Our question is this: which share of Se replaced by S brings the mean nearest-neighbour distance of GaSe (single layer) to 2.4754 Å, to within 0.0060 Å? To find out, we run calculations with PBE in VASP 6.6.1. The available settings are 0, 16.7, 66.7, 83.3 and 100 %, and runs can only be done at these values.

We start at 16.7 % and get 2.4481 Å. We are below the target, and one run is not enough to know the direction. So the next run is at 0 %, and it gives 2.4737 Å. This falls within the tolerance, so the search is finished.